The pressure that gives KHf2AsO6 (Amm2) a chosen lattice parameter a

The target is a lattice parameter a of 8.09 Å for KHf2AsO6 (Amm2), with a tolerance of 0.01 Å. The setting varied is the pressure. Each run uses PBEsol in VASP. Calculations could be carried out at 0, 3, 6 and 9 GPa and at no other settings.

We begin at 0 GPa. The result is 8.13 Å. The value obtained so far is too high. Since pressure usually shortens the lattice parameters, the search moves to 3 GPa. This run gives 8.09 Å. This value meets the target of 8.09 Å within the tolerance. The search is complete.